The thickness of a film with (110) faces is sought at which GaP (zinc blende) has a mean nearest-neighbour distance of 2.3578 Å within 0.0020 Å. Each run is a MACE-MPA-0 calculation in MACE. The accessible settings are limited to 3.9, 7.7, 11.6 and 15.4 Å.

At 7.7 Å, the first result is 2.3486 Å.

Too low. One run gives no direction, so a second is made at 11.6 Å: 2.3566 Å.

The target 2.3578 Å is met within the tolerance, which ends the search after two runs.